**The pressure at which Al4SbAsP2 (Pmm2) reaches the wanted minimum optical phonon frequency**

For Al4SbAsP2 (Pmm2), we want a minimum optical phonon frequency of 64.5 cm⁻¹ (within 1.0 cm⁻¹) and ask which pressure gives it. Calculations with PBE in VASP were used to find out. Only the settings 0, 1.5, 3 and 6 GPa were possible for the runs.

We started at 0 GPa and got 71.3 cm⁻¹. The value from the first run, at the extreme setting, was too high. With only one direction left to go, we moved on to 3 GPa. This run gave 67.3 cm⁻¹. Following a straight line through the two latest points, the target should be at roughly 5.1 GPa. At 6 GPa, the closest setting available, we get 62.3 cm⁻¹. So the search ends without a match. The results for the neighbouring settings 3 GPa and 6 GPa bracket 64.5 cm⁻¹, but both are outside the tolerance. We report 6 GPa, which is closest with 62.3 cm⁻¹. A straight-line estimate between the two gives about 4.7 GPa.